Among 11 strontium-doped crystals that contain oxygen, one with a gap between filled and empty levels of 1.948 eV is sought. The tolerance is 0.100 eV. Candidates are calculated one after another with PBE in VASP.

The following table gives the change in volume per atom of each candidate. The values come from earlier calculations.

```
candidate   crystal structure                      defect  change in volume (%)
BaZr2PbO6                Pmm2  Sr-doped, cell of 40 atoms                  -0.5
LaYScAlO6                  R3  Sr-doped, cell of 40 atoms                   0.2
Ba3Zr2HfO9              P-3m1  Sr-doped, cell of 30 atoms                  -0.6
LuY2ScO6                 P3m1  Sr-doped, cell of 40 atoms                   2.0
LaLuY2O6                 P3m1  Sr-doped, cell of 30 atoms                   2.1
BaO                 rock salt  Sr-doped, cell of 32 atoms                  -1.2
YAl2BiO6                  R32  Sr-doped, cell of 40 atoms                   0.7
ScGaIn2O6                  R3  Sr-doped, cell of 40 atoms                   2.4
Ba2ZrHfO6               Fm-3m  Sr-doped, cell of 40 atoms                  -0.5
BaSnO3       cubic perovskite  Sr-doped, cell of 40 atoms                  -0.7
BaCaTi2O6                Pmm2  Sr-doped, cell of 40 atoms                  -0.8
```

For strontium-doped crystals that contain oxygen, earlier results link change in volume per atom and gap between filled and empty levels. A higher value of one mostly comes with a lower value of the other. The choice of candidates follows this. The first run is for Sr-doped LaYScAlO6. It gives 0.000 eV. The value is below the target. The next candidate should have a smaller change in volume per atom. Sr-doped BaO has -1.2 %, and it gives 2.130 eV. By a straight line through the last two points, the target lies near a change in volume per atom of -1.1 %. Of the candidates left, Sr-doped BaCaTi2O6 is closest, with -0.8 %. It yields 1.994 eV. This value is close enough to the target. No further crystal is checked.